# Selection by band gap among crystals of space group R-3c

Among 10 crystals of space group R-3c, one with a band gap of 4.1 eV, within 0.2 eV, is sought. Candidates are calculated one at a time with PBE in CP2K.

For each candidate, the volume per atom from earlier calculations is as follows.

| candidate | volume per atom (Å³) |
|---|---|
| Sr3CdPtO6 | 14.881 |
| LaAlO3 | 11.207 |
| Cs6I4O | 53.775 |
| Sr3ZnPtO6 | 14.221 |
| Fe2S3 | 13.821 |
| TlF3 | 17.350 |
| NbAl5 | 16.421 |
| ScBO3 | 10.274 |
| LuAlO3 | 10.155 |
| LiNbS3 | 19.927 |

For crystals of space group R-3c, earlier results link a larger volume per atom mostly to a smaller band gap. The search uses this to choose candidates.

TlF3 comes first and gives 1.7 eV. The result is too low, so LuAlO3 follows, with a smaller volume per atom of 10.155 Å³. It yields 5.0 eV. By a straight line through the last two results, the target lies at a volume per atom of about 12.117 Å³. LaAlO3 (11.207 Å³) is nearest and yields 4.0 eV. The value falls inside the tolerance, so the search stops with this crystal.